The aim is to find the biaxial strain in its plane at which BN (single layer) has a mean nearest-neighbour distance of 1.4699 Å, to within 0.0020 Å. Calculations use PBEsol in GPAW 26.7.0. The available settings are 0, +0.8, +1.6 and +2.4 %. No other settings can be run.

The first run, at 0 %, gives 1.4455 Å. The last result is too low, and stretching a crystal usually moves its atoms apart. The next setting is +1.6 %. It yields 1.4686 Å. The target is met within the tolerance, and the search is complete.